We calculate the volume per atom of ScCl3 (ReO3 type) with r2SCAN in the unnamed plane-wave code at several values of the pressure until it equals 26.1 Å³ within 0.3 Å³. Runs can be made at -2, -1, 0, 0.3, 0.7, 1.5, 3, 7.5 and 10 GPa only.

The run at 0 GPa comes out at 30.6 Å³. The current value is too high. As pressure lowers the volume per atom, 0.3 GPa is the setting to try next. It gives 30.4 Å³. A straight line through the last two runs reaches the target near 6.75 GPa. The nearest available setting, 7.5 GPa, gives 27.0 Å³. A linear estimate puts the target at about 9.41 GPa, so 10 GPa is next and gives 26.2 Å³. The target of 26.1 Å³ is met within the tolerance, and the search stops here.